The question is at which biaxial strain in the (111) plane the density of SiC (zinc blende) comes to 3.256 g/cm³ to within 0.004 g/cm³. It is answered by calculations with PBE in VASP. Calculations can be carried out at the following settings only: -1.5, -1, -0.5 and 0 %.

Run 1, at 0 %, gives 3.171 g/cm³. At this stage the result is too low, and stretching a crystal usually lowers its density. Setting −1 % is therefore run next. It gives 3.229 g/cm³. The last two runs, joined by a straight line, place the target at about −1.47 %. At −1.5 %, the nearest setting available, the result is 3.258 g/cm³. The result agrees with the target of 3.256 g/cm³ to within the tolerance, so the search is complete after three runs.